# A target density among crystals of space group I4mm

Which of 12 crystals of space group I4mm has a density of 9.57 g/cm³, within 0.10 g/cm³? The density is calculated with MACE-MPA-0+D3(BJ) in MACE for one candidate at a time.

Each candidate's mean atomic mass is known beforehand and appears in the table below.

| candidate | mean atomic mass (u) |
|---|---|
| AlInO2 | 43.4 |
| ZnSn7O8 | 64.0 |
| KLiTa2Al2Bi2O12 | 53.6 |
| SrLi2TaNbO7 | 40.6 |
| Zr2TiSnPb4O12 | 68.5 |
| MgSn7O8 | 61.5 |
| BaSrTi2O6 | 41.7 |
| Y2Sc4InN7 | 40.8 |
| YSc7In4N12 | 43.0 |
| Y4Cu4Se3SO4 | 58.9 |
| Na2TlAgO2 | 65.0 |
| HfSnPb2O6 | 80.8 |

Earlier results for crystals of space group I4mm show that those with a higher mean atomic mass mostly have a higher density, which guides the choice among these candidates. The search starts with YSc7In4N12, which gives 5.94 g/cm³. Since the result is too low, the next candidate has a higher mean atomic mass. This is HfSnPb2O6, at 80.8 u, and it gives 9.50 g/cm³. Since this is within the tolerance of the target value, this crystal is the one that was looked for, found after two runs.